The task is to find the strain along [100] under uniaxial stress giving Y2TaNbO8 (C2) a volume per atom of 12.029 Å³, to within 0.009 Å³. Runs are done with PBEsol in VASP 6.6.1. Only the settings -2.4, -1.2, 0, +1.2 and +2.4 % are available for runs.

We start at +2.4 % and obtain 12.166 Å³. It is known that stretching a crystal usually gives it more volume. With the value too high, the next setting is +1.2 %, and it gives 12.125 Å³. By a straight line through the last two points, the target lies near -1.6 %. At -1.2 %, the closest available, the result is 12.028 Å³. The target, 12.029 Å³, is met within tolerance. Search complete.